The task: find the pressure at which TeSO6 (R-3) has a band gap of 2.96 eV, to within 0.01 eV. We compute with G0W0@PBEsol in VASP 6.6.1. A relaxation with PBEsol provides the crystal structures used here. Runs are possible at 0, 1.5, 3 and 4.5 GPa, and at no other setting.

We start at 1.5 GPa and obtain 2.80 eV. Since the value is too low and the direction unknown, we add a run at 4.5 GPa. It returns 2.96 eV. We accept this result, since it falls within the tolerance around the target 2.96 eV. The search ends after two runs.